**Finding the pressure that gives InFeCo2 (Heusler) the right maximum zone-centre phonon frequency without LO shift**

Calculations with PET-OMat-S in UPET are used to track down the pressure at which the maximum zone-centre phonon frequency without LO shift of InFeCo2 (Heusler) comes to 252.10 cm⁻¹, allowing a margin of 1.00 cm⁻¹. Runs are available at 0, 3, 6 and 9 GPa and at no other settings.

The search begins at 0 GPa, where the result is 231.36 cm⁻¹. The search began at the edge of the range, where the result turned out too low. That narrowed the options to settings on one side only, and the following run, with 6 GPa, gives 247.47 cm⁻¹. A straight line through the last two runs reaches the target at about 7.7 GPa. The nearest available setting is 9 GPa, which gives 254.83 cm⁻¹. No available setting delivers the target of 252.10 cm⁻¹ within the tolerance. It lies between the results of the neighbouring settings 6 GPa and 9 GPa, of which 9 GPa is closer at 254.83 cm⁻¹. Drawing a straight line between those two results suggests the target would be met at around 7.9 GPa.